I wanted to know at which biaxial strain in the (0001) plane the strain normal to the plane of HfSe2 (CdI2 type) reaches 0.6 %, within 0.1 %. I answered this with calculations using PBE+D3(BJ) in GPAW 26.7.0. I can only run the calculation at the following settings: -3, -1.5, +1.5 and +3 %.

At +3 %, the first run gives -1.3 %. So far the value is too low. Since a crystal that is stretched in a plane usually gets thinner across it, I moved to +1.5 %, which gives -0.6 %. Taking the last two runs and joining them by a straight line gives about -1.1 % for the target. Running -1.5 %, the closest available, gives 0.6 %. With this result the search is finished, after three runs in total.